Screening crystals that contain zirconium by maximum zone-centre phonon frequency without LO shift

There are 14 crystals that contain zirconium to choose from, and the aim is a maximum zone-centre phonon frequency without LO shift of 244.18 cm⁻¹, within 20.00 cm⁻¹. Each candidate's maximum zone-centre phonon frequency without LO shift is computed separately at the PET-OMAD-S level in UPET. Each candidate's mean atomic mass is known from the outset and appears in the table that follows.

| candidate | structure | mean atomic mass (u) |
|---|---|---|
| Zr3As | P6_3/mmc | 87.15 |
| Zr3MoC4 | C2/m | 52.21 |
| ZrTaW2N4 | R-3m | 86.99 |
| ZrV2N3 | P-3m1 | 39.19 |
| Zr2Al3In3 | P-4m2 | 75.98 |
| ZrVRe | Imma | 109.46 |
| Zr2NbVSi4 | Pmmm | 54.83 |
| ZrHfPd2Si4 | Pm | 74.36 |
| ZrPtSn2S8 | C2/m | 65.02 |
| Zr3Nb3C4 | P3m1 | 60.04 |
| ZrMoN2 | P3m1 | 53.80 |
| ZrIrSi3 | I4mm | 73.54 |
| Zr5C2N3 | R-3m | 52.22 |
| ZrTaWC3 | P3m1 | 82.01 |

Which candidate to try is decided with reference to crystals that contain zirconium, for which earlier work shows that a higher mean atomic mass is mostly accompanied by a lower maximum zone-centre phonon frequency without LO shift. We begin with ZrIrSi3, which gives 480.49 cm⁻¹. As the result exceeds the target, the next candidate should have a higher mean atomic mass. Zr3As, with 87.15 u, yields 235.60 cm⁻¹. The result agrees with the target of 244.18 cm⁻¹ to within the tolerance, so this crystal is the one required.